Suppose we need the density of RuO4 (C2/c) to be 3.686 g/cm³, to within 0.008 g/cm³. At which biaxial strain in the (100) plane does that happen? Calculations with rev-vdW-DF2 in VASP 6.6.1 can tell us. Keep in mind that runs can only be done at the following settings: -3, -2, -1 and 0 %.

Our first try is at 0 %, and it gives 3.582 g/cm³. So far the value is too low. Since stretching a crystal usually lowers its density, the next setting should lie on the side this points to, so we try -2 %. It gives 3.691 g/cm³. We are now within the tolerance, which ends the search after two runs. If we interpolate between the runs, the setting for exactly 3.686 g/cm³ comes out at about -1.91 %.